The search is among 12 films with (110) faces that contain oxygen. The target is a band gap of 1.243 eV, within 0.100 eV. Calculations are made singly, with PBEsol in VASP. Earlier calculations give the following values of mean nearest-neighbour distance for the candidates.

```
candidate,crystal structure,film,mean nearest-neighbour distance (Å)
Zn2SiO4(110),I-42d,12.4 Å,1.716
TaBO4(110),I4_1/amd,8.8 Å,1.573
YVO4(110),I4_1/amd,7.5 Å,1.803
TiO2(110),P4_2/mnm,9.7 Å,1.884
Ta2O5(110),Cmmm,11.0 Å,1.905
Sc2Si2O7(110),C2/m,10.2 Å,1.712
Hf2TiC2O(110),I4/mmm,9.1 Å,2.142
RhO2(110),rutile,9.5 Å,1.934
MgZnO2(110),–,"8 Å, Zn at the surface",2.109
Ti2N2O(110),Cmc2_1,20.5 Å,1.833
Cd2As2O7(110),C2/m,10.9 Å,1.803
NaLiO4(110),P2/m,7.6 Å,1.622
```

For films with (110) faces that contain oxygen, earlier results indicate that a larger mean nearest-neighbour distance mostly goes with a smaller band gap. The candidates are chosen with this in mind.

1. First, Ti2N2O(110) is calculated. The result is 2.066 eV.
2. Too high a value is found. Next comes Ta2O5(110), whose mean nearest-neighbour distance is larger, at 1.905 Å. The result is 2.338 eV.
3. The result for Ta2O5(110) does not follow the rule of thumb. It is further from the target. More than the mean nearest-neighbour distance must matter. The search continues. To bring the value down, I go to a crystal with a larger mean nearest-neighbour distance: MgZnO2(110) (2.109 Å). It gives 1.243 eV.

This is the crystal that was looked for, and the search ends.